Crystals of space group R3m screened for a target effective hole mass

Which of 12 crystals of space group R3m has an effective hole mass of 1.93 mₑ, within 0.07 mₑ? The effective hole mass is calculated with PBE in CP2K, one candidate at a time. Prior to these calculations, all structures had been relaxed with PBEsol. The table below lists the minimum direct gap for each candidate, as obtained in earlier calculations.

| candidate | minimum direct gap (eV) |
|---|---|
| Mg4Zn4Se3S5 | 1.799 |
| ZnSiN2 | 0.840 |
| Mg3ScGaO6 | 2.684 |
| Mg4Cd3Se3S4 | 1.244 |
| CsLiTaNbO6 | 2.579 |
| AlGa4N5 | 2.037 |
| MgAlInO4 | 2.867 |
| AlGa4P5 | 1.816 |
| Al2AsP | 2.242 |
| Si7SnC8 | 2.389 |
| GePb4Te4Se | 0.387 |
| CaScTlN2 | 2.009 |

Among crystals of space group R3m, earlier results indicate that a larger minimum direct gap mostly goes with a larger effective hole mass. The choice of candidates was guided by this.

GePb4Te4Se is calculated first: 0.18 mₑ. This is too low, so a crystal with a larger minimum direct gap is taken next: CaScTlN2, with 2.009 eV. It gives 1.92 mₑ. This result meets the target of 1.93 mₑ, so the crystal sought has been found, after two runs.